## ZnPb3S4 (R-3m): volume per atom against pressure

Target: volume per atom of ZnPb3S4 (R-3m) at 22.80 Å³ ± 0.03 Å³. Variable: pressure. Method PBEsol, program VASP 6.6.1. Runs are available only at 0, 0.5, 1 and 2 GPa.

The first calculation, at 0 GPa, gives 22.97 Å³.

1 GPa was chosen next because pressure lowers the volume per atom and the value so far is too high. It gives 22.63 Å³.

From a linear fit to the last two runs, target near 0.50 GPa. Closest setting 0.5 GPa gives 22.80 Å³.

The result is close enough to 22.80 Å³. Search ends.

Run list, in order of execution:

| pressure (GPa) | volume per atom (Å³) |
|---|---|
| 0 | 22.97 |
| 1 | 22.63 |
| 0.5 | 22.80 |